Search among crystals of three elements for a chosen effective hole mass

This entry searches 11 crystals of three elements for an effective hole mass of 0.54 mₑ, within 0.07 mₑ. Each candidate is calculated in turn with r2SCAN in VASP.

The minimum direct gaps of the candidates come from earlier calculations. They are as follows.

<table>
<tr><th>candidate</th><th>minimum direct gap (eV)</th></tr>
<tr><td>TiSiO4 (C2/m)</td><td>3.16</td></tr>
<tr><td>Mg5ZnS6 (Cmmm)</td><td>2.13</td></tr>
<tr><td>CsNbO3 (Amm2)</td><td>4.74</td></tr>
<tr><td>Cd5Te4Se (Imm2)</td><td>1.00</td></tr>
<tr><td>AlIn5N6 (R3)</td><td>0.63</td></tr>
<tr><td>Al2CO (P-4m2)</td><td>1.77</td></tr>
<tr><td>MgTiO3 (Cm)</td><td>3.05</td></tr>
<tr><td>ZnSiO3 (R-3c)</td><td>3.50</td></tr>
<tr><td>TiGe3O8 (C2/m)</td><td>2.41</td></tr>
<tr><td>AuIrS2 (R-3m)</td><td>1.64</td></tr>
<tr><td>Al2InAs3 (Imm2)</td><td>1.63</td></tr>
</table>

The choice is guided by earlier results for crystals of three elements. In these, a larger minimum direct gap mostly comes with a larger effective hole mass.

1. The first candidate is Al2InAs3. Its effective hole mass comes out at 0.23 mₑ.
2. The value falls short. Moving to a larger minimum direct gap, the next candidate is Al2CO (1.77 eV). It gives 0.70 mₑ.
3. Above the target. The search turns to AuIrS2, whose minimum direct gap is 1.64 eV, a smaller value. Its result is 0.60 mₑ.

The search ends with this crystal, after three runs. Its result is within the tolerance.